Density of HfTi3Si4 (Pm) as a function of biaxial strain in the (001) plane: locating a target value

For HfTi3Si4 (Pm), the biaxial strain in the (001) plane is sought at which the density equals 5.81 g/cm³ within 0.01 g/cm³. The search uses r2SCAN as implemented in VASP. The set of permitted settings is limited to -2, -1, 0, +1 and +2 %, and any run must use one of these.

Starting at 0 % yields 5.88 g/cm³. The value so far is too high. Since stretching a crystal usually lowers its density, the next setting lies on the side this indicates, and +2 % gives 5.74 g/cm³. A straight line through the last two runs reaches the target at about +1.0 %. The nearest available setting is +1 %, which gives 5.81 g/cm³. This falls within tolerance, so the search is complete after three runs.